## Finding the pressure that gives ZrTiSi2 (Pmmm) a chosen volume per atom

We ask at which pressure the volume per atom of ZrTiSi2 (Pmmm) reaches 15.925 Å³, within 0.090 Å³, and answer with PET-OMat-S calculations in UPET. Runs are available at 0, 4, 8, 12 and 16 GPa and at no other setting, so the answer must be one of these.

A first calculation at 0 GPa gives 16.482 Å³. The last value is too high, and pressure lowers the volume per atom. So we step to 4 GPa, where the calculation returns 15.902 Å³. This result meets the target within the tolerance, and the search ends.